The aim was to find the biaxial strain in the (001) plane at which the in-plane stress of Si4GeSnO12 (C2) reached −0.9 GPa, within 0.2 GPa. This was determined by calculations with PET-OMat-S in UPET 0.3.1. At no setting other than -2, -1, +1 and +2 % was a run possible.

The first run, at −2 %, gave −1.9 GPa. −1 % was tried next and gave −0.9 GPa. It had been chosen because the value was too low and because more stretching needs more tensile stress. This met the tolerance, and the search stopped after two runs.